This search determined the share of S replaced by Se at which the density of BiSbS3 (R3m) equalled 6.590 g/cm³ within 0.060 g/cm³, using PBE+D3(BJ) in the unnamed plane-wave code. Calculations could be carried out only at 0, 33.3, 66.7 and 100 %.

A first calculation at 33.3 % yielded 6.197 g/cm³.

With the result too low and no direction yet known, the next run was placed at 100 %. It gave 6.924 g/cm³.

From the last two runs, a linear estimate placed the target at roughly 69 %. The nearest setting available was 66.7 %, which gave 6.572 g/cm³.

This met the tolerance, and the search stopped after three runs.